### A crystal with the wanted minimum direct gap among crystals of space group Pmn2_1

We search 12 crystals of space group Pmn2_1 for one with a minimum direct gap of 1.108 eV, give or take 0.100 eV, running r2SCAN in VASP for one candidate at a time. We take structures that were relaxed beforehand with PBEsol, not with the method of these calculations. We already have the mean atomic mass of each candidate, listed here:

\begin{tabular}{lr}
\hline
candidate & mean atomic mass (u) \\
\hline
AlBN2 & 16 \\
TaNbO5 & 51 \\
HfWO5 & 63 \\
CdSO4 & 35 \\
InHO2 & 37 \\
ZrTiO4 & 34 \\
AgAsF4 & 43 \\
CdSeO4 & 43 \\
CdTeO4 & 51 \\
RbNaLi2O2 & 26 \\
TiGeO4 & 31 \\
TiWO5 & 45 \\
\hline
\end{tabular}

Earlier results for crystals of space group Pmn2_1 show that those with a higher mean atomic mass mostly have a smaller minimum direct gap. This guides the choice of candidates.

We start with AlBN2 and get 5.093 eV.

Since the value is too high, we try HfWO5, which has a higher mean atomic mass (63 u). Result: 1.056 eV.

This is the crystal we want, and the search ends.